# A search among crystals with the antifluorite structure for a given maximum zone-centre phonon frequency without LO shift

We searched among 9 crystals with the antifluorite structure for one with a maximum zone-centre phonon frequency without LO shift of 408.5 cm⁻¹, within 7.0 cm⁻¹, calculating the maximum zone-centre phonon frequency without LO shift with optB86b-vdW in VASP 6.6.1 for one candidate at a time.

For each candidate, the mean nearest-neighbour distance obtained in earlier calculations is given in the table below.

| candidate | mean nearest-neighbour distance (Å) |
|---|---|
| Mg2Sn | 2.936 |
| In2Sn | 3.114 |
| Ru2P | 2.394 |
| Pd2Si | 2.468 |
| Pt2Si | 2.477 |
| Li2Sn | 2.835 |
| Ir2P | 2.415 |
| Co2P | 2.222 |
| Ni2Si | 2.291 |

The choice of candidates was guided by earlier results for crystals with the antifluorite structure, in which a larger mean nearest-neighbour distance mostly goes together with a lower maximum zone-centre phonon frequency without LO shift.

The first candidate, Pt2Si, gives a maximum zone-centre phonon frequency without LO shift of 323.6 cm⁻¹.

As the value lies below the target, the search continued with Ni2Si, which has a smaller mean nearest-neighbour distance of 2.291 Å and gives 393.2 cm⁻¹.

A straight line through the last two results puts the target at a mean nearest-neighbour distance of about 2.250 Å. Of those left, Co2P comes nearest (2.222 Å), and it gives 409.3 cm⁻¹.

This crystal is therefore the one sought, and the search ended after three runs.